# Finding the thickness of a film with (10-10) faces at which InAs (wurtzite) reaches a target minimum direct gap

To find the thickness of a film with (10-10) faces that brings the minimum direct gap of InAs (wurtzite) to 1.424 eV (tolerance 0.050 eV), we ran a series of PBEsol calculations in VASP. Within this study, runs can be made at 3.7, 7.4, 11.1 and 14.9 Å and at no other setting.

At 14.9 Å, the initial calculation yields 0.409 eV. 11.1 Å was tried next, because the first run, made at the end of the range of settings, gave a value that was too low and left candidates on one side only. It gave 0.579 eV.

The last step went in the right direction but not far enough, so we continued to 7.4 Å, which gives 0.807 eV. Moving further in the same direction, to 3.7 Å, yields 1.405 eV. This lies within the tolerance, and the search for 1.424 eV ended after four runs.

All calculations from this search appear in the following table, in the order in which they were run.

```
thickness (Å)  minimum direct gap (eV)
14.9                             0.409
11.1                             0.579
7.4                              0.807
3.7                              1.405
```